Which pressure gives SiO2 (P3_121) a band gap of 8.3 eV, to within 0.1 eV? This is determined by calculations with HSE06@PBE in GPAW. Structure relaxation was done separately, with PBE, before these calculations. No settings other than 0, 3, 6 and 12 GPa can be run.

At 0 GPa, the result is 7.5 eV.
Because the first run sat at the edge of the range and its value was too low, the search can only move in one direction. 3 GPa is next and yields 7.8 eV.
From the last two runs, a linear estimate gives roughly 8.0 GPa. The closest setting that can be used is 6 GPa. It yields 7.9 eV.
The last step went in the right direction but not far enough. The next run, at 12 GPa, goes further and gives 8.3 eV.
This matches the target within tolerance. Four runs in total.